Goal: among 8 crystals of space group Imm2, a crystal with a band gap of 1.692 eV (within 0.050 eV). Each candidate was run singly with optB88-vdW in CP2K. Geometry: relaxed with PBEsol prior to the calculations recorded here.

The mean atomic mass of each candidate was already known:

| candidate | mean atomic mass (u) |
|---|---|
| Sc3AlInN5 | 34.67 |
| Ba2SiGe3 | 86.77 |
| Nb2AsP | 72.93 |
| HfMo4CN4 | 63.03 |
| ScAlGaN3 | 30.61 |
| ZnCd2Te3 | 112.17 |
| Zr4HfCN4 | 61.14 |
| Al2GaAs3 | 58.08 |

Among crystals of space group Imm2, a higher mean atomic mass had mostly gone with a smaller band gap in earlier results. The search was steered by this. Started with Nb2AsP, which gave 0.000 eV. The last result was below the target. Next was ScAlGaN3, chosen for its lower mean atomic mass of 30.61 u, and it gave 1.714 eV. Its result lay within the tolerance, so this was the crystal looked for. The search ended after two runs.